### A hunt through crystals that contain aluminium for a given mean nearest-neighbour distance

The search covers 8 crystals that contain aluminium. The goal is a mean nearest-neighbour distance of 2.24 Å, within 0.02 Å. One by one, candidates get a PBEsol+U calculation in Quantum ESPRESSO.

We already know the mean atomic mass of all candidates. Here it is.

```
candidate    structure  mean atomic mass (u)
ZnAlSbSe           R3m                    73
AlCdSbSe           R3m                    85
ZnAlGaO4           R3m                    32
AlIn2Cu3O6       P-3m1                    45
Al3CuAs2Se2      P-4m2                    57
AlHgSbSe           R3m                   107
Ti3AlN           Pm-3m                    37
Al3AuAs2Se2      P-4m2                    73
```

Earlier results for crystals that contain aluminium show a pattern. Those with a higher mean atomic mass mostly have a larger mean nearest-neighbour distance. This guides the choice of the next candidate.

The first candidate is AlCdSbSe. Its mean nearest-neighbour distance comes out at 2.55 Å.

To bring the value down, we need a lower mean atomic mass. Al3CuAs2Se2 has 57 u and gives 2.43 Å.

The result is above the target. We turn to a crystal with a lower mean atomic mass: Ti3AlN, at 37 u. Its result is 2.24 Å.

That matches the target of 2.24 Å. The search ends here, after three runs.